We ask at which biaxial strain in the (0001) plane the density of states near the Fermi level of HfW3C2 (P6_3/mmc) reaches 0.753 states/eV per atom, within 0.004 states/eV per atom, and answer with vdW-DF-cx calculations in SIESTA 5.4.2. Runs are available at -2, -1, 0, +1 and +2 % and at no other setting.

At +2 %, the first calculation yields 0.770 states/eV per atom. With the first run at an end setting already too high, the search continues in the one direction left open. It tries 0 % and obtains 0.726 states/eV per atom. A straight line through the two latest points meets the target near +1.2 %. At +1 %, the closest available setting, we obtain 0.751 states/eV per atom. The result lies within the tolerance, which ends the search after three runs.